In this example, the question is which of 10 crystals of four elements has a Young's modulus of 48.43 GPa, within 8.00 GPa. We calculate the Young's modulus for one candidate at a time, using MACE-MPA-0 in MACE 0.3.16.

From earlier calculations we already know the volume per atom of each candidate. The table lists them.

```
candidate            volume per atom (Å³)
AlIn2Sb2P (I-4m2)                  30.574
Pd3PtSi2Ge2 (Cm)                   15.668
Ni2Pt2SiGe (P-6m2)                 13.318
FeCoNi4Pt6 (I4/mmm)                13.565
FeCoRuSi (F-43m)                   12.169
Cr6Cu2CN (Fm-3m)                   10.911
KZn4BiO3 (P-6m2)                   19.312
Ga2In3AsN4 (R3m)                   16.534
ZrNbWC3 (P3m1)                     11.524
ZnHgSeS (Pmm2)                     25.207
```

Among crystals of four elements, those with a larger volume per atom have mostly shown a lower Young's modulus in earlier results. That rule guides the choice here.

As a first try, Pd3PtSi2Ge2 gives 134.87 GPa.

The value lies above the target. A crystal with a larger volume per atom is therefore next: KZn4BiO3, whose volume per atom is 19.312 Å³. It gives 52.46 GPa.

That value is close enough to the target of 48.43 GPa, and this crystal is the one the search was after. It took two runs.